Search of crystals of space group I-4m2 that contain copper for a specified value of elastic constant C12

Among 16 crystals of space group I-4m2 that contain copper, which one has an elastic constant C12 of 164.81 GPa, to within 7.00 GPa? Candidates are calculated one after the other with PET-OMat-S in UPET 0.3.1.

The table below lists the previously calculated formation energy for each of the candidates.

| candidate | formation energy (eV/atom) |
|---|---|
| CaGaCuP2 | -0.501 |
| SrZnCuGe2 | -0.382 |
| Al2CuAsSe2 | -0.567 |
| Al2CuAsTe2 | -0.379 |
| TiCu2Ag | 0.045 |
| LaCoCuSi2 | -0.592 |
| Al2CuAsS2 | -0.668 |
| NiCu2Ag | 0.125 |
| SrNiCuAs2 | -0.577 |
| BaCoCuAs2 | -0.503 |
| CoCuRhMo | 0.084 |
| CoNi2Cu | 0.074 |
| CoNiCu2 | 0.116 |
| AlCuAg2 | -0.050 |
| BaNiCuAs2 | -0.555 |
| CoNiCuMo | 0.115 |

Earlier results for crystals of space group I-4m2 that contain copper show that those with a higher formation energy mostly have a higher elastic constant C12. This relation is used to guide the choice of candidates. The first candidate is CoCuRhMo, whose elastic constant C12 comes out as 215.47 GPa. Since the result exceeds the target, the next candidate should have a lower formation energy. AlCuAg2, at -0.050 eV/atom, is selected and yields 116.30 GPa. A straight line through the last two results places the target at a formation energy of about 0.016 eV/atom. Of the remaining candidates, TiCu2Ag comes closest, at 0.045 eV/atom, and gives 125.99 GPa. This is too low, so a crystal with a higher formation energy is chosen next: CoNi2Cu, with a formation energy of 0.074 eV/atom. It gives 160.05 GPa. With this result the search is complete after four runs. The crystal matches 164.81 GPa within the tolerance.